## Search over biaxial strain in the (001) plane for a chosen volume per atom of ZrNb2Pb3O9 (Cmmm)

For ZrNb2Pb3O9 (Cmmm), the biaxial strain in the (001) plane is sought at which the volume per atom comes to 14.333 Å³ (within 0.020 Å³). Calculations with PET-OMat-S in UPET were used for this. It should be kept in mind that calculations are possible at 0, +0.8, +1.6 and +2.4 % and at no other settings.

At +1.6 %, a value of 14.480 Å³ is obtained. The value so far is too high. Since stretching a crystal usually gives it more volume, the next run uses +0.8 %, which gives 14.323 Å³. This falls within the tolerance, so the search is complete after two runs.